# Crystals of four elements: a search on maximum zone-centre phonon frequency without LO shift

Which of 10 crystals of four elements gives a maximum zone-centre phonon frequency without LO shift of 320.45 cm⁻¹? We accept results within 10.00 cm⁻¹. Calculations use optB86b-vdW in VASP, one candidate at a time. The table below shows the volume per atom for each candidate. These values come from earlier calculations.

| candidate | structure | volume per atom (Å³) |
|---|---|---|
| WMoSe2S2 | P-6m2 | 19.171 |
| BeCdSeS | P3m1 | 20.974 |
| MgScSe2I | I-4m2 | 29.380 |
| Al2GaInN4 | P-42m | 11.974 |
| LiMgHgPd | F-43m | 16.917 |
| KNaAl2Ge2 | P4mm | 23.759 |
| LiMgAuPd | F-43m | 15.917 |
| GaIn2Sb2P | I-4m2 | 30.109 |
| NiCuPdSn | Pmmm | 14.318 |
| CdSn3Pb2Te6 | P4/mmm | 32.200 |

In earlier results for crystals of four elements, candidates whose volume per atom is larger mostly have a maximum zone-centre phonon frequency without LO shift that is lower. We rely on this when choosing.

First up is BeCdSeS, with a maximum zone-centre phonon frequency without LO shift of 505.57 cm⁻¹. Since the value is too high, we look for a larger volume per atom. MgScSe2I has 29.380 Å³. It gives 292.61 cm⁻¹. Since the value is too low, we look for a smaller volume per atom. KNaAl2Ge2 has 23.759 Å³. It gives 315.30 cm⁻¹. The result is close enough to the target. So this crystal is the one we wanted.